## Locating a required minimum direct gap among crystals that contain magnesium

With HSE06@PBE in GPAW 26.7.0, 11 crystals that contain magnesium are calculated one at a time until a minimum direct gap within 0.10 eV of 4.21 eV is found. Before these calculations, all structures were relaxed with PBE. Already available for all candidates is the mean atomic mass, tabulated below.

```
candidate                  mean atomic mass (u)
MgPdO2 (Pmna)                             40.68
CaMgH4 (P2_1/m)                           11.40
Ba2MgB6O12 (R-3)                          26.47
MgZn5O6 (P31m)                            37.27
MgCdC2O6 (R-3)                            25.67
MgO (rock salt)                           20.15
MgZrB2O6 (R-3)                            23.31
MgSiP2 (I-42d)                            28.58
MgSnO3 (cubic perovskite)                 38.20
Mg6ZnCdO8 (P4/mmm)                        28.23
MgH2 (rutile)                              8.77
```

For crystals that contain magnesium, previous results show that the minimum direct gap is mostly smaller where the mean atomic mass is higher. The next candidate is chosen with this in mind.

Candidate 1: MgPdO2. Result: 2.93 eV. Too low. Moving to a lower mean atomic mass, the search takes MgSiP2, whose mean atomic mass is 28.58 u, and obtains 2.03 eV. The result for MgSiP2 moved away from the target, contrary to the working rule, so the mean atomic mass is not all that counts. The search continues. Since the value lies below the target, CaMgH4 is chosen for its lower mean atomic mass of 11.40 u. Its result is 4.27 eV. The result matches the target of 4.21 eV, so this crystal is the one looked for, found after three runs.